Target: a Young's modulus of 62 GPa, with a tolerance of 7 GPa, from a pool of 11 crystals that contain aluminium. We calculate candidates one by one with PET-MAD-S 1.6 in UPET 0.3.1.

The table shows the mean nearest-neighbour distance of every candidate, taken from earlier calculations.

```
candidate            mean nearest-neighbour distance (Å)
AlGa5As3PN2 (Pm)                                    2.17
Al2SbAs (Pmm2)                                      2.53
Al7As6P (R3)                                        2.43
AlGa3Sb2As2 (Cm)                                    2.51
AlGaInP3 (I4mm)                                     2.44
Ti2Al3C4 (P6_3/mmc)                                 2.04
Lu4AlGaIn4N10 (Pm)                                  2.27
Al6Cu2Ru (Cmmm)                                     2.51
Al3Te4 (Fd-3m)                                      2.72
AlGa2In4As7 (C2)                                    2.52
Al2BAs2P (I-4m2)                                    2.27
```

For crystals that contain aluminium, earlier results point to a pattern: when the mean nearest-neighbour distance is larger, the Young's modulus is mostly lower. We choose candidates with that in mind. The first calculation, for AlGa5As3PN2, gives a Young's modulus of 130 GPa. That is too high, so the next pick has a larger mean nearest-neighbour distance: Lu4AlGaIn4N10, at 2.27 Å. It gives 247 GPa. The result for Lu4AlGaIn4N10 moved away from the target, against the rule of thumb, so mean nearest-neighbour distance is not all that counts. We continue. Since that is too high, we choose Al2SbAs, with a larger mean nearest-neighbour distance of 2.53 Å, and obtain 84 GPa. Too high. We move to a larger mean nearest-neighbour distance and take Al3Te4, with 2.72 Å, which gives 61 GPa. That matches the target 62 GPa within the tolerance, so this is the crystal we wanted.